Screening point defects in crystals that contain tin by their defect formation energy

Our question is which of 11 point defects in crystals that contain tin has a defect formation energy equal to 1.73 eV, within a tolerance of 0.20 eV. We answer it by calculating one candidate at a time, with PET-MAD-S 1.6 in UPET 0.3.1.

We start from earlier calculations, which provide the maximum shift of a host atom of each candidate. The following table summarizes them.

| candidate | crystal structure | defect | max. shift of a host atom (Å) |
|---|---|---|---|
| SiGe2Sn | P-4m2 | Si interstitial, cell of 33 atoms | 0.133 |
| Si2Sn | P3m1 | Sn vacancy (site 2 of 2), cell of 23 atoms | 2.748 |
| Si2GeSn | P-4m2 | Ge vacancy, cell of 31 atoms | 0.399 |
| HfSn3O8 | Cmmm | Hf-on-Sn antisite (site 1 of 2), cell of 24 atoms | 0.022 |
| CdSnTe2 | R-3m | Te vacancy, cell of 27 atoms | 1.071 |
| SnPbSe2 | R-3m | Pb-on-Sn antisite, cell of 28 atoms | 0.043 |
| Ge3Sn | P3m1 | Sn-on-Ge antisite (site 5 of 6), cell of 32 atoms | 0.131 |
| TiSn3Se4S4 | C2/m | Sn-on-Se antisite, cell of 24 atoms | 0.458 |
| Cu2ZnSnS4 | I-4 | Sn vacancy, cell of 31 atoms | 0.148 |
| Sn2SeS3 | Ima2 | S-on-Se antisite, cell of 24 atoms | 0.022 |
| CdAuSn2 | P-3m1 | H interstitial, cell of 37 atoms | 0.235 |

Within point defects in crystals that contain tin, earlier results show that the defect formation energy is mostly higher when the maximum shift of a host atom is larger. This observation guides the choice that follows.

We begin with the Sn-on-Ge antisite in Ge3Sn. Its defect formation energy comes out as -0.30 eV. Because this is too low, the next run is for the Sn-on-Se antisite in TiSn3Se4S4, a crystal with a larger maximum shift of a host atom (0.458 Å). It yields 1.18 eV. We are below the target, so we look for a larger maximum shift of a host atom. The choice falls on the Te vacancy in CdSnTe2, with 1.071 Å, which gives 1.71 eV. This crystal meets the target within the tolerance, which concludes the search.